Finding a crystal with a chosen mean nearest-neighbour distance among crystals of space group R-3c that contain oxygen

The mean nearest-neighbour distance of 12 crystals of space group R-3c that contain oxygen is to be calculated with CHGNet 0.3.0 in the chgnet package, one candidate at a time, until one meets 2.2618 Å within 0.0200 Å. The following table collects the mean atomic mass, which is known in advance for all candidates.

| candidate | mean atomic mass (u) |
|---|---|
| Ca3TiNiO6 | 29.34 |
| FeBO3 | 22.93 |
| SO3 | 20.01 |
| Al2O3 | 20.39 |
| MnCO3 | 22.99 |
| Ga2O3 | 37.49 |
| Y2O3 | 45.16 |
| AlBO3 | 17.16 |
| LaAlO3 | 42.78 |
| AgNO3 | 33.97 |
| TeO3 | 43.90 |
| LiNO3 | 13.79 |

Previous results for crystals of space group R-3c that contain oxygen suggest that their mean nearest-neighbour distance mostly rises with the mean atomic mass, being larger where the mean atomic mass is higher. This relation guided which candidates were tried. The first calculation, for LaAlO3, yields 2.0363 Å. Since the result lies below the target, we turn to a crystal with a higher mean atomic mass, namely Y2O3 (45.16 u), which yields 2.2509 Å. This is the crystal that was sought, and the search ends here.